## Volume per atom of Si2GeO6 (C222) as a function of biaxial strain in the (100) plane

Calculations with r2SCAN in VASP were used to find the biaxial strain in the (100) plane that brings the volume per atom of Si2GeO6 (C222) to 14.857 Å³ within 0.030 Å³. The computed settings are restricted to 0, +1.2, +2.4 and +3.6 %.

The first run, at +1.2 %, gives 14.700 Å³.

Because stretching a crystal usually gives it more volume and the present value is too low, setting +2.4 % was taken next. It gave 14.873 Å³.

This value lies within the tolerance of the target, and the search stops here.